Which of 12 crystals that contain cadmium has a maximum zone-centre phonon frequency without LO shift of 316.83 cm⁻¹, within 20.00 cm⁻¹? The maximum zone-centre phonon frequency without LO shift is calculated for one candidate at a time with PET-OMat-S in UPET 0.3.1.

Earlier calculations provide the bulk modulus of every candidate. The table shows them.

| candidate | structure | bulk modulus (GPa) |
|---|---|---|
| Mg2BeCd2HgSe6 | Pm | 47.0 |
| Zn2CdNi | P4/mmm | 79.3 |
| CrCdF4 | I4/mcm | 84.3 |
| CdZnS2 | P3m1 | 58.9 |
| CdFe6Si | R-3m | 51.4 |
| CdCo2O3 | P3m1 | 112.3 |
| Sr3CdFe2O6 | C2/m | 86.9 |
| HgCdTe2 | P-4m2 | 33.0 |
| CdCu3S4 | P3m1 | 71.6 |
| CdHgTeSe | Pmm2 | 37.5 |
| Cd2TeSe | P3m1 | 38.6 |
| CsYCd8 | C2/m | 17.0 |

Earlier results for crystals that contain cadmium show that a higher bulk modulus mostly goes with a higher maximum zone-centre phonon frequency without LO shift. This guides the choice among the candidates.

First comes CdHgTeSe, with a maximum zone-centre phonon frequency without LO shift of 155.76 cm⁻¹.

Since this falls short of the target, the search moves to a higher bulk modulus. CdCu3S4 has 71.6 GPa and gives 308.82 cm⁻¹.

This crystal is the one sought. No further candidates need checking.